I wanted to find the thickness of a film with (100) faces at which the surface energy of Si3GeC2 (I-4m2) reaches 1.18 J/m², within 0.02 J/m², using r2SCAN calculations in VASP 6.6.1. In this setup, runs are possible only at 4.9, 6.5, 8.1 and 9.7 Å.

I started at 6.5 Å and obtained 1.39 J/m². The value is above the target. To find the direction, I tried 9.7 Å, which gave 1.18 J/m². The result lies within the tolerance of the target, so no further runs are needed.